We search 13 crystals of space group Cmcm for a Young's modulus of 146.68 GPa, allowing a tolerance of 9.00 GPa. Each candidate is treated individually with UPET 0.3.1 at the PET-OMat-S level.

The following table gives the volume per atom of the candidates, taken from previous calculations.

| candidate | volume per atom (Å³) |
|---|---|
| ThAl | 26.768 |
| Na2PdAs2 | 23.312 |
| K2NiAs2 | 27.231 |
| V3AsP2 | 14.019 |
| Mo3B | 13.237 |
| MgCdCuO3 | 12.659 |
| FePd6Pt | 14.992 |
| Zr3VN | 17.139 |
| Na2NiAs2 | 21.247 |
| K2AgBi | 37.292 |
| TaCoCu | 13.198 |
| K4Sb3 | 41.337 |
| Li2NiAs2 | 16.665 |

Earlier results for crystals of space group Cmcm show that those with a larger volume per atom mostly have a lower Young's modulus. This tendency guides the choice of candidates. We begin with K2AgBi, for which the Young's modulus comes out as 21.48 GPa. The value lies below the target. The next candidate, Na2PdAs2, has a smaller volume per atom of 23.312 Å³ and gives 26.58 GPa. With the result too low, TaCoCu is selected for its smaller volume per atom (13.198 Å³). Its calculated value is 191.23 GPa. A linear estimate from the two most recent results suggests a volume per atom of approximately 15.935 Å³. The nearest remaining candidate is Li2NiAs2, with 16.665 Å³, which yields 68.38 GPa. A straight line through the last two results places the target at a volume per atom of about 14.455 Å³. Among the remaining candidates, V3AsP2 (14.019 Å³) comes closest and gives 250.62 GPa. From a straight line through the last two results, a volume per atom of about 15.528 Å³ is expected to meet the target. The remaining candidate nearest to this is FePd6Pt, at 14.992 Å³, giving 143.82 GPa. Accordingly, this is the crystal in question, and the search ends here.